# Looking through crystals of space group Fm-3m for a given formation energy

So here's the problem: of 11 crystals of space group Fm-3m, which one has a formation energy of −3.04 eV/atom, to within 0.10 eV/atom? We'll compute the formation energy one candidate at a time, with PET-MAD-S 1.6 in UPET. Here's the mean atomic mass of each candidate, known before we start.

| candidate | mean atomic mass (u) |
|---|---|
| ScPb2PS6 | 68 |
| Cs2AlCuCl6 | 57 |
| Cs2SnCl6 | 66 |
| AlIr7 | 172 |
| CaZrF6 | 31 |
| Na2YAuBr6 | 81 |
| Na2ScInF6 | 32 |
| AlRu7 | 92 |
| Cs2InAgCl6 | 70 |
| Cs2SnPbCl6 | 80 |
| Cs2TlWF6 | 77 |

The choice is guided by earlier results for crystals of space group Fm-3m, in which a higher mean atomic mass mostly came with a higher formation energy.

So we try Cs2SnCl6 first, and the formation energy is −1.81 eV/atom. The value is above the target, so we move to CaZrF6, with its lower mean atomic mass of 31 u. It gives −4.13 eV/atom. A straight line through the last two results puts the target at a mean atomic mass of about 47 u. Of the crystals left, Cs2AlCuCl6 comes nearest with 57 u, and it gives −1.75 eV/atom. The linear estimate says a mean atomic mass of about 43 u. The best match left is Na2ScInF6, with 32 u, and it comes out at −3.03 eV/atom. So this crystal is the match, and the search ends after four runs.